At which share of Cl replaced by Br does the volume per atom of NaCl (rock salt) come to 26.16 Å³, within 0.20 Å³? This is answered with calculations in Quantum ESPRESSO 7.5, using PBEsol. The only settings that can be computed are 0, 25, 50, 75 and 100 %.

The first setting tried is 0 %. The calculation gives 22.08 Å³. The first run was made at a setting at one end of the range, and its value was too low, so only settings on one side remain. The next run therefore uses 25 %, which gives 23.16 Å³. A linear estimate from the last two runs puts the target near 94 %. The closest setting that can be used is 100 %. The run there gives 26.13 Å³. The result lies within the tolerance. The search took three runs in total.